The question is which biaxial strain in the (0001) plane gives ZrHfAl4C5 (R3m) a volume per atom of 11.53 Å³, within 0.03 Å³. Runs at several settings with PET-MAD-S 1.6 in UPET answer it. For reference, the available settings are -3, -2, -1 and 0 %, and no others.

Starting at 0 %, the calculation gives 11.92 Å³. So far the result is too high, and stretching a crystal usually gives it more volume. The search therefore continues with -1 %, and the value becomes 11.73 Å³. A straight line through the last two runs reaches the target at about -2.1 %. The nearest available setting is -2 %, which gives 11.53 Å³. That is close enough to the target of 11.53 Å³, and the search stops here.